## Search over biaxial strain in the (001) plane for a chosen band gap of Cs2TlBiBr6 (Fm-3m)

The band gap of Cs2TlBiBr6 (Fm-3m) was to be brought to 1.651 eV, within 0.009 eV, by choosing the biaxial strain in the (001) plane. Each run used PBE in VASP 6.6.1. Runs were possible only at -0.75, 0, +0.75 and +1.5 %.

At +0.75 %, the first run gave 1.789 eV. Since the result was too high and the direction was not yet known, a run at 0 % was added. It returned 1.740 eV. A linear estimate from the last two runs put the target near -1.36 %. The run at -0.75 %, the closest setting available, gave 1.650 eV. That met the target of 1.651 eV within the tolerance, which closed the search.